Using r2SCAN in VASP, we look for the share of Ge replaced by C that brings the mean nearest-neighbour distance of Si5Ge3Sn2 (Cm) to 2.2506 Å, within 0.0200 Å. Only the settings 0, 33.3, 66.7 and 100 % are available for runs.

A first calculation at 66.7 % yields 2.0939 Å. This is below the target. With only one point, the direction is not yet clear, so we try 0 % next, which gives 2.4254 Å.

A straight line through the last two runs reaches the target at about 35 %. The nearest available setting is 33.3 %, which gives 2.2425 Å. That is within the tolerance, and the search is complete.